## Tuning the uniaxial stress of Cu4O3 (I4_1/amd) by strain along [100] under uniaxial stress

The question is at which strain along [100] under uniaxial stress the uniaxial stress of Cu4O3 (I4_1/amd) reaches -1.44 GPa, to within 0.20 GPa. We answer it by calculation with r2SCAN in the unnamed code. We should keep in mind that runs can only be made at the following settings: -1.5, -0.75, +0.75 and +1.5 %.

A first run at +0.75 % yields 1.01 GPa. The value so far is too high. Since more stretching needs more tensile stress, the next setting should lie on the side this indicates, and so we take -0.75 %, which gives -1.02 GPa. We are closer, though not yet there. Continuing to -1.5 %, we find -2.07 GPa. So the search stops short. The results for -1.5 % and -0.75 %, which are adjacent settings, bracket the target of -1.44 GPa, but neither is close enough. Of the two, -0.75 % comes nearer, at -1.02 GPa. Drawing a straight line between them, the target would be reached at about -1.05 %.